This search uses PBEsol in GPAW 26.7.0 to find the pressure at which Sr2ZrNbO6 (P4/mmm) reaches a density of 5.766 g/cm³ within 0.020 g/cm³. The calculations can only be run at the following settings: 0, 5, 10 and 15 GPa.

A first run at 15 GPa returns 6.040 g/cm³.

The result so far is too high. Since pressure raises the density, the next setting should lie on the side that corrects this, so we ran 5 GPa, which gave 5.766 g/cm³. This result meets the target within the tolerance, so we stopped the search at this point.